For AlGaO3 (Cm), I look for the biaxial strain in the (100) plane that brings the volume per atom to 10.13 Å³, with a tolerance of 0.01 Å³. Each run is a MACE-MPA-0 calculation in MACE. For this question, I am limited to -2.4, -1.6, -0.8 and 0 %.

I begin at 0 %, which gives 10.28 Å³. My result is too high at this point. Since stretching a crystal usually gives it more volume, the next setting should be −1.6 %. It gives 10.13 Å³. The result is close enough to the target, so I end the search after two runs.